**Which of the crystals that contain vanadium has the maximum zone-centre phonon frequency without LO shift we need**

Out of 14 crystals that contain vanadium, we want the one with a maximum zone-centre phonon frequency without LO shift of 238.25 cm⁻¹ within 20.00 cm⁻¹. The maximum zone-centre phonon frequency without LO shift comes from SevenNet-0 calculations in SevenNet, done candidate by candidate. The candidates and their known mean atomic mass are listed in the table below.

```
candidate          mean atomic mass (u)
YVCoCu (Amm2)                        66
NbVN2 (Pmm2)                         43
ZrHfVN3 (P3m1)                       60
V4CoNiPt2 (Pm)                       89
NbVAg2O6 (Fm-3m)                     46
VAg3 (Cu3Au type)                    94
TiTaVN3 (P-6)                        54
Ba3V2CdO9 (P-3m1)                    51
VAl2Mo5 (P-4m2)                      73
Ca2VNiO6 (P4/mmm)                    29
Ca2VCoO6 (P4/mmm)                    29
VWSi2 (Pmc2_1)                       73
Nb3VO8 (P2/m)                        38
Zr3VC4 (Pm-3m)                       47
```

Among crystals that contain vanadium, a higher mean atomic mass mostly goes with a lower maximum zone-centre phonon frequency without LO shift, according to earlier results. This tells us where to look first.

For VAg3, the first candidate, the maximum zone-centre phonon frequency without LO shift is 215.54 cm⁻¹.

The result is below the target. We move to a lower mean atomic mass and pick V4CoNiPt2 (89 u), which gives 245.13 cm⁻¹.

That is close enough to 238.25 cm⁻¹, and this crystal is the one we were after.